The search covers 14 crystals of space group Cm, looking for a shear modulus of 81.0 GPa with a tolerance of 4.0 GPa. Each candidate is calculated separately with PET-MAD-S 1.6 in UPET.

Earlier calculations give the mean nearest-neighbour distance of each candidate, listed in the table below.

| candidate | mean nearest-neighbour distance (Å) |
|---|---|
| TaNb2C3 | 2.26 |
| Zn3Cd4HgSe8 | 2.53 |
| Sc3GaP4 | 2.47 |
| Mg4TeS3 | 2.50 |
| Ge2SnC3 | 2.01 |
| Zn2Cd3TeSe4 | 2.55 |
| Al6GaAs6P | 2.44 |
| HfTiCN | 2.18 |
| Al3In2Sb2As3 | 2.55 |
| Si6GeSn | 2.39 |
| Zn4TeSe3 | 2.48 |
| Mg2Zn3Cd2HgTe8 | 2.70 |
| In3SbAsN | 2.39 |
| Cd5HgTeSe5 | 2.67 |

Among crystals of space group Cm, a larger mean nearest-neighbour distance mostly goes with a lower shear modulus, according to earlier results. The search uses this trend to pick the next candidate.

First, Ge2SnC3 is calculated, giving a shear modulus of 123.3 GPa.

The value is too high, which points to a larger mean nearest-neighbour distance. The next candidate, TaNb2C3 at 2.26 Å, gives 82.3 GPa.

The search therefore ends here, with this crystal as the one sought.